**Screening of crystals that contain palladium for a target bulk modulus**

The task is to find, among 12 crystals that contain palladium, one with a bulk modulus of 259.01 GPa within 4.00 GPa. Candidates are calculated one by one with LDA in the unnamed code.

From earlier calculations, the candidates have the following values of formation energy:

| candidate | structure | formation energy (eV/atom) |
|---|---|---|
| ZnHgPd6 | P-6m2 | -0.2082 |
| YPdSn | half-Heusler | -0.9193 |
| NiCuPdSb | Pmmm | -0.1408 |
| Cu3Au4PdSn4 | C2/m | -0.1768 |
| Cr2Pd3Pt3 | Fmmm | -0.1218 |
| ScPdSn | half-Heusler | -0.8799 |
| CoNiPd2Ge4 | Pm | -0.3973 |
| PdPtSi2 | Pmc2_1 | -0.6911 |
| PdAsP | Cc | -0.3813 |
| PdAs2 | C2/c | -0.2895 |
| LiPd7 | Fm-3m | -0.1685 |
| NiPdSi2 | P2_1/m | -0.6039 |

The search is guided by a trend seen in earlier results for crystals that contain palladium: where the formation energy is higher, the bulk modulus is mostly higher as well.

First comes PdPtSi2. Its bulk modulus is 191.99 GPa.

The value is too low. With a higher formation energy of -0.2895 eV/atom, PdAs2 is next and gives 97.20 GPa.

Against the rule of thumb, PdAs2 moved the result away from the target. The formation energy alone does not decide the outcome. To raise the result, a crystal with a higher formation energy is taken: Cr2Pd3Pt3 (-0.1218 eV/atom). Its result is 257.03 GPa.

The result lies within the tolerance, so this crystal is the one sought. The search took three runs.